The study searches 8 crystals that contain lead for one with an effective electron mass of 0.43 mₑ, within 0.01 mₑ. We compute the effective electron mass for one candidate after another, using vdW-DF-cx in SIESTA.

Earlier calculations give the minimum direct gap of each candidate, as the table lists.

```
candidate,structure,minimum direct gap (eV)
Ge2PbTe3,Immm,0.5
GePbO2,P4mm,1.6
PbS,rock salt,0.4
GePbO2,Cm,1.3
CsPbCl3,cubic perovskite,2.0
Hg2Pb3S5,C2/m,0.8
CsPbF3,cubic perovskite,2.9
PbF2,Pnma,4.4
```

The choice follows a trend in earlier results for crystals that contain lead: a larger minimum direct gap usually comes with a larger effective electron mass.

The search starts with GePbO2 (P4mm) and yields 0.24 mₑ. The value falls short, so we move to CsPbF3, with a larger minimum direct gap of 2.9 eV. It returns 0.43 mₑ. That matches the target of 0.43 mₑ, and the search stops after two runs.